The question addressed is which pressure brings the mean nearest-neighbour distance of NiRuSi4 (R-3m) to 2.310 Å, within 0.002 Å. Answers are obtained from PBEsol calculations carried out in VASP. Within this study, a crystal can be evaluated at 0, 3, 6 and 9 GPa only.

The first run, at 0 GPa, gives 2.352 Å. The result up to this point is too high. Given that pressure usually brings the atoms closer together, the setting 3 GPa is examined next. It gives 2.337 Å. According to a linear estimate based on the last two runs, the target should be met at about 8.4 GPa. At 9 GPa, the nearest setting that can be used, the result is 2.311 Å. With 2.311 Å at 9 GPa, the target of 2.310 Å is met. The search required three runs.